Among 13 crystals of four elements, we look for one with a volume per atom of 15.720 Å³, within 0.600 Å³. Each candidate is calculated in turn with PBE in GPAW.

The mean atomic mass of each candidate is already known and listed below.

```
candidate   structure  mean atomic mass (u)
KAgMo2C2        P-6m2                    60
Cd3HgSeS3          Pm                    89
CaGaSiH          P3m1                    35
Na2SnPbO4       P-6m2                    54
V2ZnCdO7           C2                    36
BaCaMn2O6       Fm-3m                    38
BaMgC2O6         R-3c                    28
Y2CuSnS6        P-6m2                    55
Nb3V3GeSn        Pmm2                    78
VW2Si5Ge           Cm                    70
Y4InPd4Bi        P4/m                   111
HfTiSi2Ge2       F222                    71
Cs2Na2PBr        P4mm                    70
```

Earlier results for crystals of four elements show that those with a higher mean atomic mass mostly have a larger volume per atom. This guides the choice among the candidates. The first candidate is VW2Si5Ge, with a volume per atom of 13.741 Å³. Since the value falls short of the target, Nb3V3GeSn follows, with a higher mean atomic mass of 78 u. It yields 16.331 Å³. Based on a straight line through the last two values, the target lies at a mean atomic mass of approximately 76 u. The closest candidate not yet calculated is HfTiSi2Ge2, at 71 u, and its result is 16.219 Å³. That settles the search: this crystal is the one wanted.